Using VASP 6.6.1 with PBEsol, I determine at which biaxial strain in the (010) plane the maximum atomic spin moment of MnFeCo2 (P2/m) is 2.33 μB, to within 0.01 μB. The protocol allows runs at -1.2, 0, +1.2 and +2.4 % and at no other settings.

I begin with a run at +1.2 % and obtain 2.42 μB. The value is too high, but I do not yet know the direction. At 0 %, I obtain 2.38 μB. From a straight line through the last two results, I expect the target near -1.5 %. At -1.2 %, the nearest setting I can use, the result is 2.33 μB. This is close enough to 2.33 μB, so no further run is needed.

I list the complete sequence of runs below, in the order in which I performed them.

| strain (%) | max. spin moment of an atom (μB) |
|---|---|
| 1.2 | 2.42 |
| 0 | 2.38 |
| -1.2 | 2.33 |